**Finding the biaxial strain in the (001) plane at which In2Ag (I4/mcm) reached the volume per atom we wanted**

What we set out to find was the biaxial strain in the (001) plane that brought the volume per atom of In2Ag (I4/mcm) to 22.11 Å³ within 0.02 Å³, using r2SCAN calculations in GPAW. Only the settings -0.8, 0, +0.8 and +1.6 % are admissible for the calculations.

Our first try was at 0 %, which came out at 22.33 Å³.

Since stretching a crystal usually gives it more volume, and our value was too high, we went to -0.8 % next. It came out at 22.12 Å³.

That landed within the tolerance, which ended the search.